Search over biaxial strain in the (100) plane for a chosen in-plane stress of Ti2N (I4_1/amd)

At what biaxial strain in the (100) plane does the in-plane stress of Ti2N (I4_1/amd) come to -8.737 GPa within 0.800 GPa? I determined this with PBEsol calculations in VASP. The available runs cover -2, -1, +1 and +2 % and nothing in between.

The first run, at +2 %, gives 7.381 GPa. With the value too high, I used what is known from physics: more stretching needs more tensile stress. That pointed me to -1 %, and the run gave -4.098 GPa. By a linear estimate from the last two runs, the target lies near -2.2 %. I run the closest available setting, -2 %, and get -8.371 GPa. That meets the target: at -2 % the value is -8.371 GPa, reached after three runs.